For Li4BrCl3 (R-3m), the pressure is varied until the lattice parameter a comes within 0.02 Å of 3.53 Å. All runs use PBE in VASP 6.6.1. The settings that can be computed are 0, 2, 4 and 8 GPa.

Starting at 8 GPa gives a value of 3.49 Å. So far the result is too low. Since pressure usually shortens the lattice parameters, the search moves to 2 GPa. The value there is 3.64 Å. The target is bracketed by 2 GPa and 8 GPa. A run at 4 GPa, inside that range, gives 3.58 Å. 4 GPa and 8 GPa are neighbouring settings. The target of 3.53 Å lies between their results. Neither result is within the tolerance. The closer one is 8 GPa, with 3.49 Å. A straight line between the two results reaches 3.53 Å at about 6.2 GPa.